## Finding the biaxial strain in the (001) plane that gives MgZrO3 (Cm) a chosen density

For MgZrO3 (Cm) I look for the biaxial strain in the (001) plane at which the density comes to 4.59 g/cm³, within 0.01 g/cm³, using PBE calculations in VASP. The runs I have available cover -3.6, -2.4, -1.2 and 0 % and nothing in between.

My first calculation is at −1.2 %. It gives 4.46 g/cm³. So far the result is too low, and I know that stretching a crystal usually lowers its density. That points me to −2.4 %. It gives 4.52 g/cm³. From a straight line through the two latest points I estimate about −3.8 %. So I run at −3.6 %, the nearest setting available, and find 4.59 g/cm³. This is close enough to the target of 4.59 g/cm³, and the search ends after three runs.